Among 12 crystals that contain hafnium, one with a density of 11.4 g/cm³, within 0.2 g/cm³, is wanted. The calculations are done with LDA in VASP, candidate by candidate. The following table shows the known mean atomic mass of each candidate.

```
candidate         mean atomic mass (u)
HfTaSi4 (Pmma)                    78.6
HfV2MoS8 (P2/m)                   52.7
HfRhGe (P-62m)                   118.0
HfVN2 (P-6m2)                     64.4
Hf2CN (P4/mmm)                    95.7
SrCaHf2O6 (Imm2)                  58.1
HfO2 (P4_2/mnm)                   70.2
Mg3Hf3Tl2 (Amm2)                 127.1
Hf2GeSnC2 (P3m1)                  95.4
HfNi5 (F-43m)                     78.7
HfWC2 (R-3m)                      96.6
HfGa6Fe6 (Immm)                   71.7
```

We can narrow the search with a trend seen in earlier results for crystals that contain hafnium: those with a higher mean atomic mass mostly also have a higher density.

For HfTaSi4, the first candidate, the calculated density is 8.7 g/cm³. The value lies below the target. We therefore choose a crystal with a higher mean atomic mass, namely HfWC2 (96.6 u), which gives 14.7 g/cm³. Drawing a straight line through the previous two points, the target should be near a mean atomic mass of 86.7 u. The nearest remaining candidate is HfNi5, at 78.7 u, which gives 11.3 g/cm³. The search ends here, as this crystal matches what we were looking for.